For GaSe (P-6m2), the number of layers is sought at which the minimum direct gap equals 1.58 eV within a tolerance of 0.06 eV. The calculations use PBEsol+D3(BJ) in SIESTA. The crystal structures had previously been relaxed with PBE+D3(BJ). At settings other than 1, 2, 3 and 4 layers, no runs could be done.

The calculation at 3 layers serves as a starting point and gives 1.26 eV. The result falls short of the target, and one run alone does not show which way the setting should change. A second run at 4 layers gives 1.10 eV. Since the result departed from the target, the direction is reversed and the next run is at 2 layers. It yields 1.56 eV. The deviation from the target is now within the tolerance, and the search is concluded.